At which strain along [110] under uniaxial stress does the volume per atom of LiMnAs (P4/nmm) come to 14.99 Å³, to within 0.01 Å³? We answer this question with PET-OMat-S calculations in UPET 0.3.1. The admissible settings for a run are -1, 0, +1 and +2 %. No other values can be treated.

Starting at 0 %, we obtain 14.89 Å³. As the value found so far is too low and stretching a crystal usually gives it more volume, the search continues with +1 %. The result at this setting is 14.98 Å³. The result therefore meets the target within the tolerance. In total, two runs were needed.